## Setting the volume per atom of Li3LaMn2 (P6/mmm) through the strain along [1-100] under uniaxial stress

Search over strain along [1-100] under uniaxial stress for Li3LaMn2 (P6/mmm), target volume per atom 18.84 Å³ within 0.02 Å³, using PBEsol in GPAW. Choice of setting is restricted to -2.4, -1.2, 0, +1.2 and +2.4 %.

Start at 0 %, giving 18.79 Å³. The result so far is too low, and stretching a crystal usually gives it more volume. +1.2 % is therefore next and gives 18.88 Å³. 0 % and +1.2 % are neighbouring settings, and the target of 18.84 Å³ falls between their results, yet neither result is within tolerance. The search ends without a match. The closest result is 18.88 Å³, for +1.2 %. Linear interpolation puts the target at about +0.7 %.